### Finding the share of As replaced by P at which HfNi4As2 (P4_2/mnm) reaches a target lattice parameter a

The question: at which share of As replaced by P does the lattice parameter a of HfNi4As2 (P4_2/mnm) reach 6.9216 Å, within 0.0060 Å? We answer it with PBEsol calculations in VASP. The setting is limited to a fixed set. It can take 0, 25, 50, 75 and 100 %, and nothing in between.

The search begins at 100 %, where the value is 6.8297 Å. As the first run was made at an end of the range and fell short, there is just one direction left to explore. Trying 50 % gives 6.9103 Å. Not far enough yet. The next run goes on to 25 %. It gives 6.9383 Å. The search ends without a match. The target of 6.9216 Å falls between the results for 25 % and 50 %. These are neighbouring settings, but both miss the tolerance. We report 50 %, which gives 6.9103 Å. Linear interpolation puts the target near 40 %.

For reference, the full list of runs follows. They are in the order they were done.

| share replaced (%) | a (Å) |
|---|---|
| 100 | 6.8297 |
| 50 | 6.9103 |
| 25 | 6.9383 |